At what thickness of a film with (100) faces does the electron affinity of Sc3GaN4 (I4/mmm) reach 2.57 eV, within 0.03 eV? Calculations with r2SCAN in the unnamed plane-wave code were used to find out. Bear in mind that we can only look at 4.5, 6.7, 9 and 11.2 Å, since those are the settings for which runs can be done here.

At 4.5 Å, the starting point, the result is 2.17 eV. The first run sat at one end of the available settings and its value came out too low. That leaves only the settings on one side, so the next run uses 9 Å, which gives 2.65 eV. The results at 4.5 Å and 9 Å fall on either side of the target. A run at 6.7 Å, in between, gives 2.57 eV. That is close enough to the target of 2.57 eV, and the search ends.